Which of 8 crystals of space group Pmm2 has a minimum direct gap of 2.3 eV, within 0.1 eV? We calculate the minimum direct gap one candidate at a time with LDA in VASP. Earlier work has given us the formation energy for all candidates, shown in the following table.

\begin{tabular}{lr}
\hline
candidate & formation energy (eV/atom) \\
\hline
Al6Sb2As3P & -0.34 \\
Al2Ga4Sb3P3 & -0.23 \\
BeCdSeS & -0.72 \\
Zr3TiSe8 & -1.03 \\
KLaTi2O6 & -3.50 \\
AlGa3SbAs3 & -0.26 \\
Zr2SnPbO6 & -2.81 \\
CaZr2PbO6 & -3.21 \\
\hline
\end{tabular}

Among crystals of space group Pmm2, a higher formation energy has mostly gone with a smaller minimum direct gap in earlier results, which helps us decide what to try.

The first candidate is Al2Ga4Sb3P3, with a minimum direct gap of 0.2 eV.

Since the result is below the target, we pick a crystal with a lower formation energy, namely CaZr2PbO6 (-3.21 eV/atom). It gives 3.3 eV.

Too high. We move to Zr3TiSe8, whose formation energy is higher at -1.03 eV/atom, and get 0.2 eV.

The last two results, joined by a straight line, call for a formation energy of about -2.51 eV/atom. We take Zr2SnPbO6, the nearest remaining match at -2.81 eV/atom, and get 1.7 eV.

After four runs, the search ends without a match. Judging by the results so far and the rule that guided the search, the crystal we want should have a formation energy between -3.21 eV/atom and -2.81 eV/atom, but none of the untried candidates falls in that range. The closest result came from Zr2SnPbO6, at 1.7 eV.